This section searches 16 crystals that contain osmium for a density of states near the Fermi level of 0.538 states/eV per atom, with a tolerance of 0.020 states/eV per atom. The calculations use PBEsol in VASP and proceed candidate by candidate. Previous calculations supply the mean nearest-neighbour distance for all candidates. They are listed below.

| candidate | mean nearest-neighbour distance (Å) |
|---|---|
| YMgScOs (F-43m) | 2.946 |
| FeOs2Sn (Heusler) | 2.679 |
| LuOs3B2 (P6/mmm) | 2.317 |
| LiOsO3 (R3c) | 1.927 |
| Sr2ZnOsO6 (Fm-3m) | 2.106 |
| RuOsB4 (Pmm2) | 1.934 |
| Zn4OsN4 (P-43m) | 2.028 |
| HgOs4Pb (P-6m2) | 2.581 |
| Ba2CaOsO6 (Fm-3m) | 2.163 |
| TiOsP (P-62m) | 2.445 |
| Na2TaOsO6 (R-3) | 2.049 |
| OsRe3 (Pm-3n) | 2.517 |
| OsSe2 (rutile) | 2.435 |
| AlOs2Mo (Heusler) | 2.641 |
| Na2OsBr6 (Fm-3m) | 2.706 |
| LuYCuOs (F-43m) | 2.899 |

For crystals that contain osmium, previous results link the two properties. A larger mean nearest-neighbour distance usually comes with a higher density of states near the Fermi level. This guides the choice. For YMgScOs, the first candidate, the calculation yields 0.678 states/eV per atom. Since the value is too high, the next candidate should have a smaller mean nearest-neighbour distance. For Na2OsBr6 (2.706 Å), the result is 0.486 states/eV per atom. The value lies below the target. A larger mean nearest-neighbour distance is called for, and LuYCuOs, at 2.899 Å, gives 0.521 states/eV per atom. The tolerance is satisfied. The search ends with this crystal.